We look for a band gap of 0.36 eV, within 0.02 eV, among 10 crystals of space group R3m, calculating one candidate at a time with PBE in FLEUR. The structures used here come from an earlier relaxation with PBEsol, a different method. For guidance we use the mean atomic mass, which is known for all candidates:

```
candidate  mean atomic mass (u)
AgAu2Sn                     155
ScInCdO4                     48
Y2Pt2BiSb                   150
Cu2AgSn                      88
Y2Sc2InN5                    45
MgMnSeS                      48
KNbS3                        46
VTlC2                        70
NiCu2Ag                      73
V2CoNiSi2                    46
```

In earlier results for crystals of space group R3m, the band gap mostly falls as the mean atomic mass rises, so a higher mean atomic mass points to a smaller band gap. This guides our choice.

First comes Y2Sc2InN5: 0.60 eV. Too high. We pick a crystal with a higher mean atomic mass, VTlC2 (70 u), and get 0.35 eV. That matches 0.36 eV closely enough, and we have found our crystal.